Which of 12 silver-doped crystals reaches a substitution energy of 0.664 eV, within 0.100 eV? To answer this, I computed the substitution energy of one candidate at a time with r2SCAN in VASP. From earlier calculations, I compiled the distance to the site's neighbours of all candidates, as listed below.

| candidate | crystal structure | defect | mean distance to neighbours (Å) |
|---|---|---|---|
| Ru2B3 | P6_3/mmc | Ag-doped, cell of 40 atoms | 2.28 |
| Al2CdSe4 | I-4 | Ag-doped, cell of 35 atoms | 2.61 |
| Zn2BeCd3S6 | P3m1 | Ag-doped, cell of 36 atoms | 2.47 |
| Pd | fcc | Ag-doped, cell of 27 atoms | 2.78 |
| Fe | fcc | Ag-doped, cell of 27 atoms | 2.62 |
| MgZnSe2 | I-42d | Ag-doped, cell of 32 atoms | 2.62 |
| Cu2HgBr4 | I-42m | Ag-doped, cell of 35 atoms | 2.68 |
| Hg2Pt | P4/mmm | Ag-doped, cell of 24 atoms | 2.86 |
| CdSiAs2 | I-42d | Ag-doped, cell of 32 atoms | 2.58 |
| Li3NbS4 | P-43m | Ag-doped, cell of 32 atoms | 2.58 |
| BaPd2 | cubic Laves | Ag-doped, cell of 24 atoms | 2.84 |
| NiCu | P4/mmm | Ag-doped, cell of 32 atoms | 2.57 |

Earlier results for silver-doped crystals show that those with a larger distance to the site's neighbours mostly have a lower substitution energy. I used this trend to guide the choice of candidates.

The search opened with Ag-doped BaPd2, which yielded 0.824 eV. This is too high, so I turned to a crystal with a larger distance to the site's neighbours: Ag-doped Hg2Pt, whose distance to the site's neighbours is 2.86 Å. It gave 0.641 eV. This agrees with 0.664 eV within the tolerance, so no further candidates needed to be examined.